For ZrN (NiAs type), the aim is a mean nearest-neighbour distance of 2.299 Å, within 0.001 Å. The biaxial strain in the (0001) plane is varied, and each setting is calculated with CHGNet 0.3.0 in the chgnet package. No settings other than -1.5, -1, -0.5 and 0 % can be run.

Starting at 0 %, the calculation returns 2.305 Å. Because stretching a crystal usually moves its atoms apart, the search can respond to a value that is too high in a definite way. It continues with −1 %. That run gives 2.298 Å. This lies within the tolerance of the target, and the search ends.